Which of 11 crystals that contain gallium has an estimated Vickers hardness of 5.32 GPa, within 0.09 GPa? The estimated Vickers hardness is calculated with PET-MAD-S 1.6 in UPET 0.3.1, one candidate at a time. Values of formation energy, known from earlier calculations, are as follows for each candidate.

\begin{tabular}{lrr}
\hline
candidate & structure & formation energy (eV/atom) \\
\hline
GaIn5Sb6 & P3m1 & -0.215 \\
Ga2InP3 & I-4m2 & -0.450 \\
GaIn2P3 & P3m1 & -0.391 \\
GaIn6P7 & R3m & -0.379 \\
AlGaIn2P4 & Cm & -0.482 \\
AlGa4As5 & R3m & -0.479 \\
AlGa4As5 & I-4m2 & -0.478 \\
Ga7AsP6 & Cm & -0.506 \\
GaInP2 & P3m1 & -0.402 \\
Al2Ga2Sb3As & R3m & -0.302 \\
Al3Ga3AsP5 & Pmm2 & -0.608 \\
\hline
\end{tabular}

For crystals that contain gallium, earlier results suggest that a higher formation energy usually comes with a lower estimated Vickers hardness, so the choice follows that trend.

1. The first candidate is GaIn5Sb6. Its estimated Vickers hardness comes out as 3.15 GPa.
2. This is too low, so a crystal with a lower formation energy is taken next: GaInP2, with -0.402 eV/atom. It gives 5.76 GPa.
3. Joining the last two results by a straight line gives a formation energy of about -0.370 eV/atom for the target. Among those left, GaIn6P7 is closest, at -0.379 eV/atom, and it gives 4.77 GPa.
4. The value is too low. Moving to a lower formation energy, we calculate GaIn2P3, whose formation energy is -0.391 eV/atom, and obtain 5.37 GPa.

The search ends here after four runs: this crystal meets the target.